**Searching over pressure for a target lattice parameter c in AlSbP2Br2 (P2/m)**

The task is to find the pressure at which AlSbP2Br2 (P2/m) has a lattice parameter c of 7.77 Å. A result within 0.01 Å counts. We use PET-MAD-S 1.6 in UPET 0.3.1. Keep in mind that we cannot pick any setting we like. Runs exist for 0, 1, 2, 3 and 4 GPa and nothing else.

The first run is at 0 GPa. It gives 7.82 Å. We are too high at the moment. Recall that pressure usually shortens the lattice parameters. This points us to 2 GPa, which gives 7.73 Å. Fit a straight line to the last two points. The target falls at roughly 1.1 GPa. So we run at 1 GPa, the nearest setting. We get 7.77 Å. This is close enough to the target of 7.77 Å. We stop here.